Which of the crystals of two elements reaches a given maximum zone-centre phonon frequency without LO shift

The runs below search 14 crystals of two elements for one whose maximum zone-centre phonon frequency without LO shift is 633.98 cm⁻¹, allowing 40.00 cm⁻¹ either way. Each run covers one candidate and uses RPBE in SIESTA. For each candidate, the mean nearest-neighbour distance is already known from previous calculations. These values are listed below.

| candidate | mean nearest-neighbour distance (Å) |
|---|---|
| Ga2Pt (antifluorite) | 2.63 |
| RuW (P4/mmm) | 2.77 |
| CoPt (CsCl type) | 2.64 |
| CdTe (zinc blende) | 2.93 |
| LiAu (NiAs type) | 2.69 |
| FeCo (CsCl type) | 2.49 |
| Si3Sn (P-3m1) | 2.45 |
| BN (wurtzite) | 1.57 |
| Ga2Au (antifluorite) | 2.73 |
| Pt3W (I4/mmm) | 2.78 |
| SnO2 (P4_2/nmc) | 2.09 |
| ZrH2 (I4/mmm) | 2.10 |
| CoSi2 (fluorite) | 2.34 |
| GaBi (zinc blende) | 2.85 |

Among crystals of two elements, earlier results suggest that the maximum zone-centre phonon frequency without LO shift mostly falls as the mean nearest-neighbour distance rises. The search uses this to choose the next candidate.

CdTe is calculated first, with a result of 127.23 cm⁻¹. To bring the result up, the search picks a crystal with a smaller mean nearest-neighbour distance: FeCo (2.49 Å). It gives 183.97 cm⁻¹. The last result is too low, so a crystal with a smaller mean nearest-neighbour distance is next: SnO2, whose mean nearest-neighbour distance is 2.09 Å. It gives 656.75 cm⁻¹. This crystal fits the search, and no further candidates are needed.